### Search over biaxial strain in the (001) plane for a target in-plane stress of SiGe (P2_1/m)

This search looks for the biaxial strain in the (001) plane that gives SiGe (P2_1/m) an in-plane stress of -3.878 GPa ± 0.400 GPa. The runs are made with Tersoff in LAMMPS 22 Jul 2025. Runs are possible only at -2, -1, +1 and +2 %.

The first run, at +1 %, gives 1.835 GPa. So far the value is too high. It is known that more stretching needs more tensile stress. This points to -1 % as the next setting. The result is -1.969 GPa.

A linear estimate from the last two runs puts the target at about -2.0 %. The closest setting on offer is -2 %. It gives -4.066 GPa. This is within the tolerance of the target. The search ends with three runs in total.